Determination of the thickness of a film with (110) faces required for a target minimum direct gap in GaAs (zinc blende)

For GaAs (zinc blende), the thickness of a film with (110) faces required to bring the minimum direct gap to 1.173 eV, within 0.040 eV, was established by a series of MS2 calculations with GPAW. The structures used here were obtained from a preceding relaxation with PBE. The available settings are restricted to 4.1, 8.2, 12.2 and 16.3 Å.

A value of 1.018 eV resulted from the initial run at 16.3 Å.

The first run was performed at an end of the range of settings and fell short of the target. The remaining candidates therefore lay on one side only, and the calculation was repeated with 12.2 Å, giving 1.155 eV.

With this value, the target is reproduced within the tolerance, and the search was terminated.